The biaxial strain in the (001) plane required for a chosen maximum zone-centre phonon frequency without LO shift in ZnS (zinc blende)

Our task is to locate the biaxial strain in the (001) plane that brings the maximum zone-centre phonon frequency without LO shift of ZnS (zinc blende) to 304 cm⁻¹, within 1 cm⁻¹, by means of LDA calculations in VASP 6.6.1. Only the settings -2, -1, 0, +1 and +2 % may be used for runs. Intermediate values are not accessible.

At 0 %, the initial run gives 292 cm⁻¹.

This is too low. With a single run the direction is not yet known, so a second run is made at +2 %. It gives 286 cm⁻¹.

The last step went in the wrong direction, so the next run is made on the other side, at -1 %. It gives 298 cm⁻¹.

From a linear estimate based on the last two runs, the target should be reached at about -2.5 %. The run at -2 %, the nearest possible setting, gives 304 cm⁻¹.

The result is within the tolerance, so the target of 304 cm⁻¹ is met and no further runs are needed.

The following table gathers the runs just described, arranged in the order in which they were performed.

```
strain (%)  max. phonon at Γ, no LO shift (cm⁻¹)
0                                            292
2                                            286
-1                                           298
-2                                           304
```